Finding the share of Ba replaced by Sr that gives Ba3Zr2SnO9 (Cmmm) a target formation energy

At which share of Ba replaced by Sr does the formation energy of Ba3Zr2SnO9 (Cmmm) come to -3.1681 eV/atom, within 0.0030 eV/atom? We answer this with calculations using PBEsol in SIESTA 5.4.2. We restrict the calculations to the settings 0, 33.3, 66.7 and 100 %, since the setup admits no others.

We start at 0 % and obtain -3.2242 eV/atom. The first run uses the outermost setting and returns a value that is too low, so every remaining candidate lies on one side of it. The next run uses 33.3 % and gives -3.2049 eV/atom. A linear estimate from the last two runs places the target near 97 %. We run at 100 %, the closest setting available, and obtain -3.1693 eV/atom. This is close enough to the target of -3.1681 eV/atom, and the protocol ends after three runs.